I search for the pressure that gives La3Mn3Al2C2 (P-4m2) a mean nearest-neighbour distance of 2.3003 Å (tolerance 0.0050 Å), calculating with PBEsol in Quantum ESPRESSO. Runs are possible at 0, 4, 8 and 12 GPa only, so I have to work with those points.

At 0 GPa the first run gives 2.3375 Å.

Pressure usually brings the atoms closer together. With the current value too high, that points me to 4 GPa, and the run there gives 2.3009 Å. The result matches the target of 2.3003 Å closely enough, so I end the search.